Screening of crystals that contain fluorine by band gap

Of 11 crystals that contain fluorine, the one whose band gap equals 5.7 eV to within 0.3 eV is to be identified. Calculations are done singly, with RPBE using VASP. All calculations start from geometries relaxed with PBE. The candidates and their known values of the mean atomic mass are listed below.

| candidate | structure | mean atomic mass (u) |
|---|---|---|
| Cs2ZrBr2F4 | P4/mmm | 66 |
| SnF2 | P4_12_12 | 52 |
| BaZnPF | P4/nmm | 63 |
| Rb2SnF6 | P-3m1 | 45 |
| CaLiAlF6 | P-31m | 21 |
| Cs2ZrCl2F4 | P4/mmm | 56 |
| CaClF | P6_3/mmc | 32 |
| LiBF4 | Cmcm | 16 |
| NaBF4 | Cmcm | 18 |
| AgBF4 | Cmcm | 32 |
| CuBF4 | Cmcm | 25 |

In earlier work on crystals that contain fluorine, crystals with a higher mean atomic mass have mostly shown a smaller band gap. The next candidate is chosen with this in mind. The first calculation, for SnF2, yielded 3.4 eV. The value lies below the target. The next calculation was for CaClF, which has a lower mean atomic mass (32 u), and the result was 5.8 eV. This identifies the crystal in question, and no further candidates were examined.